The aim is to find the share of Ca replaced by Sr at which the formation energy of Ca4Al6O13 (I-43m) reaches −3.063 eV/atom, to within 0.001 eV/atom. This is determined from calculations with PBEsol in Quantum ESPRESSO 7.5. Runs can be carried out at 0, 25, 50, 75 and 100 %, and nowhere in between.

The search begins at 75 %, which gives −3.054 eV/atom. The result exceeds the target, and a second point is needed to see which way to go. At 100 % the value is −3.052 eV/atom. The last step went the wrong way, so the next run is at 50 %, on the other side. It gives −3.058 eV/atom. The last two runs, joined by a straight line, reach the target at approximately 8 %. The next run is therefore at 0 %, which gives −3.071 eV/atom. A linear estimate from the last two runs puts the target at roughly 31 %. The closest setting available is 25 %, and it gives −3.063 eV/atom. The result is within the tolerance, and no further runs are needed.